The aim here is to find the pressure at which the volume per atom of BaAl2SnO6 (P4/mmm) reaches 10.77 Å³ within 0.03 Å³, using r2SCAN calculations in GPAW 26.7.0. Runs are available at 0, 4, 8 and 12 GPa and at no other settings, which means the setting in question can only be one of these.

A first calculation at 4 GPa yields 10.54 Å³.

It is known that pressure lowers the volume per atom. With the current value too low, this pointed the search toward 0 GPa, and the run there gave 10.77 Å³. The target of 10.77 Å³ is reached at 0 GPa, which gives 10.77 Å³, after two runs.